To find which of 11 crystals of space group R3m reaches a formation energy of -0.204 eV/atom, to within 0.040 eV/atom, the candidates go through SCAN+rVV10 calculations in VASP one at a time.

The following table lists the known mean atomic mass of each candidate.

| candidate | mean atomic mass (u) |
|---|---|
| MgGaInS4 | 48.2 |
| InBiS3 | 84.0 |
| MgHg3Se2S2 | 106.0 |
| MgCd3Se2S2 | 72.9 |
| YInSeS | 78.7 |
| InBiSe3 | 112.1 |
| ScInSeS | 67.7 |
| MgGaInO4 | 39.0 |
| InBiTe3 | 141.3 |
| CdSnPb2Se4 | 120.2 |
| MgGaInSe4 | 75.0 |

Within crystals of space group R3m, earlier results link a higher mean atomic mass to a higher formation energy in most cases. That link steers the choice. We begin with ScInSeS. Its formation energy comes out as -1.426 eV/atom. Since the result is too low, the search turns to InBiTe3, whose mean atomic mass is higher at 141.3 u. Its result is -0.214 eV/atom. This crystal meets the target, and the search stops here.